### Screening films that contain tin for a given surface energy

One candidate at a time, SevenNet-l3i5 calculations in SevenNet give the surface energy of 10 films that contain tin, until one reaches 0.86 J/m² within 0.03 J/m². Earlier calculations give the mean nearest-neighbour distance of each candidate:

| candidate | crystal structure | film | mean nearest-neighbour distance (Å) |
|---|---|---|---|
| SrSnO3(001) | Pnma | 8.7 Å | 2.140 |
| AuPdSn2(10-10) | P-3m1 | 14.7 Å | 2.755 |
| CuAuSn2(001) | Pnnm | 6.4 Å | 2.705 |
| CuAuSn8(010) | C222 | 18.3 Å | 2.802 |
| Cd2SnO4(010) | Pbam | 14.9 Å | 2.140 |
| SnSb(001) | rock salt | 9.1 Å | 3.020 |
| MgSnAs2(11-20) | R3m | 8.6 Å | 2.588 |
| GeSnO4(100) | P-42_1m | 9.2 Å | 1.917 |
| SnS2(110) | Fd-3m | 7.9 Å | 2.542 |
| Sn2Te5(100) | C2/m | 17.5 Å | 2.930 |

Among films that contain tin, a larger mean nearest-neighbour distance has mostly gone with a lower surface energy in earlier results, and the search uses this.

We begin with Cd2SnO4(010). Its surface energy comes out as 0.79 J/m².

To raise the result, we choose GeSnO4(100), whose mean nearest-neighbour distance of 1.917 Å is smaller. The calculation gives 0.85 J/m².

The search ends with GeSnO4(100): its value of 0.85 J/m² meets the target.